### ZrTi3O8 (P2): the strain along [001] under uniaxial stress that gives a chosen uniaxial stress

At which strain along [001] under uniaxial stress does the uniaxial stress of ZrTi3O8 (P2) reach 4.130 GPa, within 0.400 GPa? Calculations with r2SCAN in the unnamed code answer this. Calculations can be done at -1.6, -0.8, +0.8 and +1.6 % and at no other setting.

Starting at +0.8 %, the result is 2.039 GPa. It is known that more stretching needs more tensile stress. With the current value too low, the search continues at +1.6 %, which yields 4.082 GPa. This agrees with 4.130 GPa to within the tolerance, and the search is complete.